The question is which biaxial strain in the (001) plane gives InAgSe2 (I-42d) an in-plane stress of 0.40 GPa, within 0.08 GPa. Runs at several settings with PET-OMat-S in UPET answer it. For reference, the available settings are -2, -1, +1 and +2 %, and no others.

The search starts at +2 %, with a result of 0.77 GPa.

The current value is too high. From physics, more stretching needs more tensile stress, so the search steps to +1 %. This gives 0.40 GPa. The value is now close enough to 0.40 GPa, and the search ends after two runs.